I search for the thickness of a film with (110) faces that brings the electron affinity of CsI (CsCl type) to 1.19 eV ± 0.01 eV, calculating with RPBE+D3(BJ) in PySCF 2.15.1. Before these calculations, all structures were relaxed with PBEsol. The settings I can compute are limited to 9.6, 12.7, 15.9 and 19.1 Å.

The first run, at 12.7 Å, gives 1.23 eV. Too high so far. I probe 15.9 Å to see which way the value moves, and obtain 1.22 eV. That moved toward the target without reaching it. The next run is further on, at 19.1 Å, and gives 1.19 eV. This result lies within the tolerance of the target, and I stop after three runs.